The task was to set the share of Te replaced by Se so that Bi2Sb2Te3S3 (Cm) had a lattice parameter c of 19.442 Å, within 0.030 Å. Calculations with rev-vdW-DF2 in Quantum ESPRESSO 7.5 answered it. The answer had to come from runs at 0, 16.7, 66.7, 83.3 and 100 %. Those were the only settings allowed.

A first run at 0 % came out at 19.518 Å. The first run had used the setting at one end of the range. Its result was too high. Only settings on one side were left. The next was 66.7 %. It gave 19.242 Å. A straight line through the last two runs reached the target at about 18 %. The nearest available setting was 16.7 %. It gave 19.433 Å. The result was close enough to the target of 19.442 Å. The search ended after three runs.